Search for a target substitution energy among tin-doped crystals

Calculations with PBEsol in the unnamed code were used to find which of 12 tin-doped crystals has a substitution energy of 1.671 eV, within 0.100 eV. We calculated one candidate at a time.

The following table reports, for each candidate, the change in volume per atom obtained in earlier calculations.

| candidate | crystal structure | defect | change in volume (%) |
|---|---|---|---|
| ThTc2Si2 | I4/mmm | Sn-doped, +1.6% biaxial strain in the (001) plane, cell of 25 atoms | 2.0 |
| FeSi | CsCl type | Sn-doped, cell of 32 atoms | 3.0 |
| AlCu2BS4 | I-4 | Sn-doped, cell of 32 atoms | 2.8 |
| MgZn4O5 | I4/mmm | Sn-doped, cell of 50 atoms | 2.9 |
| In4BSb3As2 | R3m | Sn-doped, cell of 30 atoms | 0.6 |
| Al7Cu | P2/m | Sn-doped, cell of 32 atoms | 2.0 |
| Al2CuRu | P4/mmm | Sn-doped, cell of 32 atoms | 1.7 |
| TiNbAl2Ru4 | R-3m | Sn-doped, cell of 32 atoms | 1.3 |
| Ga2Ag2TeS3 | C2 | Sn-doped, cell of 32 atoms | 2.2 |
| CdP2 | Pna2_1 | Sn-doped, cell of 24 atoms | 3.1 |
| ZrAl2Ga | I4/mmm | Sn-doped, cell of 36 atoms | 1.1 |
| InB2N3 | P3m1 | Sn-doped, cell of 48 atoms | 0.1 |

In earlier results for tin-doped crystals, crystals whose change in volume per atom is larger mostly have a higher substitution energy. We rely on this trend when selecting candidates.

Sn-doped FeSi was calculated first and gave a substitution energy of 3.072 eV.

To lower the result, the next candidate needed a smaller change in volume per atom. Sn-doped Al2CuRu, with 1.7 %, gave 1.298 eV.

The value was too low. The next candidate, Sn-doped ThTc2Si2, has a larger change in volume per atom of 2.0 %, and it gave 1.688 eV.

It is therefore the crystal that was looked for. The search required three runs.